## Finding the pressure that gives CaSi (Cmcm) the wanted volume per atom

We're searching for the pressure that gives CaSi (Cmcm) a volume per atom of 21.61 Å³, plus or minus 0.10 Å³, by running PBEsol in VASP 6.6.1 at several settings. Runs exist for 0, 2, 4, 6 and 8 GPa. Those are the only settings we can pick from.

At 0 GPa, the first calculation comes out at 23.07 Å³.

The current value is too high. It is known that pressure lowers the volume per atom. Following that, the next setting is 2 GPa, with a result of 22.32 Å³.

Using a straight line through the two latest runs, we'd expect the target at about 3.9 GPa. We run the nearest setting, 4 GPa, and get 21.68 Å³.

This result is within the tolerance, which ends the search.